# A search among crystals of space group C2/m for a chosen formation energy

The task: among 8 crystals of space group C2/m, find one with a formation energy of -1.130 eV/atom, within 0.060 eV/atom. Each candidate is calculated in turn with r2SCAN+D3(BJ) in the unnamed code. Earlier calculations give the mean nearest-neighbour distance of each candidate. The table lists them.

| candidate | mean nearest-neighbour distance (Å) |
|---|---|
| Al2GaAg3O6 | 1.966 |
| KTi2BiO6 | 1.969 |
| BiAsTe3 | 2.906 |
| Al2Ga2SnO8 | 1.836 |
| ZnCdCl4 | 2.497 |
| YAl4N5 | 2.002 |
| MgCdH4O4 | 1.205 |
| HfSn2Se2S4 | 2.593 |

The choice is guided by earlier results. In crystals of space group C2/m, a larger mean nearest-neighbour distance mostly comes with a higher formation energy.

Candidate one is Al2GaAg3O6. Its calculated formation energy is -1.949 eV/atom. This falls short. A larger mean nearest-neighbour distance should help, so HfSn2Se2S4 is tried. Its mean nearest-neighbour distance is 2.593 Å, its result -0.891 eV/atom. The linear estimate is a mean nearest-neighbour distance of about 2.451 Å. Nearest among the rest is ZnCdCl4, with 2.497 Å. Its result is -1.386 eV/atom. The search ends here without a match. From the results so far and the rule behind the search, the wanted crystal should have a mean nearest-neighbour distance between 2.497 Å and 2.593 Å. None of the untried candidates falls in that range. The closest result came from HfSn2Se2S4, at -0.891 eV/atom.